Adjusting the density of WMoS4 (P-6m2) by biaxial strain in the (0001) plane

The aim is to find the biaxial strain in the (0001) plane at which the density of WMoS4 (P-6m2) reaches 5.987 g/cm³, within 0.010 g/cm³. This is determined by calculations with optB88-vdW in SIESTA. Runs can be carried out at 0, +0.75, +1.5 and +2.25 % only.

An initial calculation at 0 % yields 6.125 g/cm³. The present value is too high. As stretching a crystal usually lowers its density, the appropriate next setting is +0.75 %. The calculation at this setting gives 6.053 g/cm³. Fitting a straight line to the two most recent runs gives an estimate of about +1.44 %. The nearest setting that can be used is +1.5 %, where the result is 5.981 g/cm³. The deviation from 5.987 g/cm³ is within the tolerance. The search is therefore complete after three runs.